Among 13 point defects in crystals that contain cobalt, one with a defect formation energy of 3.08 eV within 0.10 eV is sought. Candidates are calculated one after another using PET-OMat-S in UPET 0.3.1.

The maximum shift of a host atom of every candidate is known from earlier calculations and is given in the following table.

```
candidate   crystal structure                                                             defect  max. shift of a host atom (Å)
MnGaCo2               Heusler                                Mn-on-Co antisite, cell of 32 atoms                          0.039
Zr4Co7Si6               Im-3m                                       Zr vacancy, cell of 33 atoms                          0.142
Co3NiSi8                 Cmmm                  Si-on-Co antisite (site 2 of 2), cell of 24 atoms                          0.141
Nb2Co9W                   R3m                         Co vacancy (site 3 of 3), cell of 35 atoms                          0.098
CoGe                    P2_13                                Ge-on-Co antisite, cell of 32 atoms                          0.185
Al2CoNi                  Pmma                                Co-on-Ni antisite, cell of 32 atoms                          0.017
CoNiGe2                Pmn2_1                                Ni-on-Co antisite, cell of 32 atoms                          0.068
CoNi3Si8                 Pmmm                                   C interstitial, cell of 25 atoms                          0.604
Co3Si2SeS                 R3m                  Co-on-Si antisite (8-fold site), cell of 28 atoms                          0.178
FeCoB2                 Pmn2_1                          B vacancy (site 1 of 2), cell of 31 atoms                          0.061
CoNiSi4                  R-3m  Co-on-Si antisite (next to 3 Co, 1 Ni and 6 Si), cell of 36 atoms                          0.096
Co5Ni4                 I4/mmm               Co vacancy (next to 6 Co and 6 Ni), cell of 26 atoms                          0.022
Na2MnCoAs2              P-4m2                                       Co vacancy, cell of 23 atoms                          0.082
```

Earlier results for point defects in crystals that contain cobalt show that those with a larger maximum shift of a host atom mostly have a higher defect formation energy. This trend guides the choice of candidates.

For the first candidate, the Ge-on-Co antisite in CoGe, the calculation gives 3.45 eV. A result above the target calls for a crystal with a smaller maximum shift of a host atom. The next candidate, the Zr vacancy in Zr4Co7Si6 (0.142 Å), gives 3.82 eV. For the Zr vacancy in Zr4Co7Si6, the value departs from the target rather than approaching it. The maximum shift of a host atom thus accounts for only part of the variation, and further candidates are needed. Since the result is too high, the B vacancy in FeCoB2 is chosen next for its smaller maximum shift of a host atom (0.061 Å). Its calculation yields 1.15 eV. Following a straight line through the two most recent results leads to a maximum shift of a host atom near 0.120 Å. The next candidate is therefore the Si-on-Co antisite in Co3NiSi8, at 0.141 Å, giving 3.07 eV. The result matches the target of 3.08 eV within the tolerance, so this is the crystal that was looked for.